To find the biaxial strain in the (100) plane that brings the density of Ti4NbN5 (C2/m) to 6.12 g/cm³ (within 0.01 g/cm³), a series of PET-OMAD-S calculations was run in UPET. Runs are available only at 0, +0.75, +1.5 and +2.25 %.

Run 1 was made at 0 % and gave 6.17 g/cm³. At this stage the value is too high. Given that stretching a crystal usually lowers its density, +1.5 % is the setting to try. It returns 6.07 g/cm³.

From the last two points, a linear estimate places the target at about +0.75 %. The run at +0.75 %, the closest setting, returns 6.12 g/cm³. That is within tolerance of the target, so the search stops here.